The aim is a Fermi velocity of 6.401 ×10⁵ m/s (tolerance 0.020 ×10⁵ m/s) for Ta (bcc), to be reached by varying the pressure. Calculations use r2SCAN in GPAW 26.7.0. The accessible settings are restricted to 0, 4, 8 and 12 GPa.

Starting from 0 GPa, the calculation gives 6.121 ×10⁵ m/s. The first run used a setting at one end of the available range and gave a value below the target, so only settings on one side remain. The next run, at 8 GPa, gives 6.407 ×10⁵ m/s. The result is close enough to the target of 6.401 ×10⁵ m/s, so no further runs are needed. Between the runs, the exact value of 6.401 ×10⁵ m/s corresponds to about 7.83 GPa.